This section determines, by calculation with PET-OMAD-S in UPET, the thickness of a film with (100) faces that gives Ta4WC5 (I4/m) a mean nearest-neighbour distance of 2.13 Å to within 0.01 Å. At settings other than 3.5, 7.1, 10.6 and 14.1 Å, no runs could be done.

The calculation at 7.1 Å serves as a starting point and gives 2.09 Å. This value is too low. Since a single run does not indicate in which direction to proceed, a second run is made at 10.6 Å. It gives 2.11 Å. Since the result moved toward the target without reaching it, the next run is made further on, at 14.1 Å. It yields 2.13 Å. The deviation from the target is now within the tolerance, and the search is concluded.